### Selecting from crystals that contain oxygen a crystal with a required band gap

The target is a band gap of 3.51 eV, within 0.10 eV, among 12 crystals that contain oxygen. Calculations with HSE06@PBE in GPAW 26.7.0 were done for one candidate at a time. All structures had first been relaxed with PBEsol, and these relaxed structures were then used for the calculations. The mean atomic mass was already available for all the candidates and is listed below.

```
candidate   structure  mean atomic mass (u)
Si2N2O         Cmc2_1                 20.04
RbO          P6_3/mmc                 50.73
LuGa2BiO6      P4/mmm                 61.94
LuTaSi2O8       I-4m2                 45.01
Sr2SeSO2          R3m                 53.04
ZrSnO3            R3m                 51.59
ZrSiGeSnO8         Pm                 36.55
InPO4        I4_1/amd                 34.96
Ta3NbO10         P4mm                 56.84
Li8SiGeO8        Amm2                 15.79
MgSe2O5          C2/c                 32.78
PbZrO3           Cmcm                 69.28
```

In earlier results for crystals that contain oxygen, the mean atomic mass and the band gap mostly move in opposite directions, with a higher mean atomic mass going with a smaller band gap, and this guided the choice.

For the first candidate, ZrSiGeSnO8, the band gap is 3.75 eV. The value is above the target, so the next candidate has a higher mean atomic mass. This is LuTaSi2O8 (45.01 u), which gives 5.58 eV. LuTaSi2O8 gives a result further from the target, which goes against the rule of thumb and shows that the mean atomic mass is not all that counts. The search continues below. Since the result is too high, I moved to PbZrO3, whose mean atomic mass is higher at 69.28 u, and this gives 3.08 eV. Based on a straight line through the last two results, the mean atomic mass needed is about 65.11 u. The closest remaining candidate is LuGa2BiO6 (61.94 u), giving 3.57 eV. The result is within the tolerance of the target, which means this is the crystal being looked for. The search took four runs.